This entry tracks a search for the biaxial strain in the (0001) plane that brings the in-plane stress of BaPt5 (P6/mmm) to 2.703 GPa, within 0.300 GPa, using PBE calculations in VASP 6.6.1. Calculations are available only at the following settings: -1.5, -0.75, +0.75 and +1.5 %.

At −1.5 %, the starting point, the result is −3.454 GPa.

The value so far is too low. Since more stretching needs more tensile stress, the next setting to try is −0.75 %, which gives −1.628 GPa.

A straight line through the last two runs reaches the target at about +1.03 %. The nearest available setting is +0.75 %, which gives 1.441 GPa.

From the last two runs, a linear estimate places the target at about +1.37 %. At +1.5 %, the closest available setting, the result is 2.734 GPa.

That meets the target within the tolerance, which ends the search after four runs.